Screening of crystals that contain phosphorus for a set effective electron mass

The aim is to find, among 9 crystals that contain phosphorus, one with an effective electron mass of 0.35 mₑ, within 0.01 mₑ. Candidates are calculated one at a time with r2SCAN in VASP 6.6.1.

The table below lists the minimum direct gap of each candidate, taken from earlier calculations.

| candidate | minimum direct gap (eV) |
|---|---|
| Al2GaP2N (Imm2) | 1.202 |
| Al2InP2N (Imm2) | 1.334 |
| BaCaMg4P4 (P2/m) | 1.651 |
| Al2In2BP5 (Cm) | 1.150 |
| Ga2CuPS2 (I-4m2) | 0.782 |
| AlGeP (P3m1) | 1.424 |
| Ga4SbAsP2 (I-42m) | 0.973 |
| In8AsP7 (Cm) | 0.901 |
| Al3B3SbP2N3 (P31m) | 0.876 |

Earlier results for crystals that contain phosphorus show that those with a larger minimum direct gap mostly have a larger effective electron mass, and this guides the choice. First, Al3B3SbP2N3 is calculated, giving 0.28 mₑ. Too low. Next comes Ga4SbAsP2, whose minimum direct gap is larger at 0.973 eV, and it gives 0.10 mₑ. Against the rule of thumb, Ga4SbAsP2 lies further from the target, which shows that minimum direct gap alone does not decide. The search continues. Since the result is too low, AlGeP is chosen for its larger minimum direct gap (1.424 eV). It gives 0.35 mₑ. That value lies within the tolerance, and the search among crystals ends here after three runs.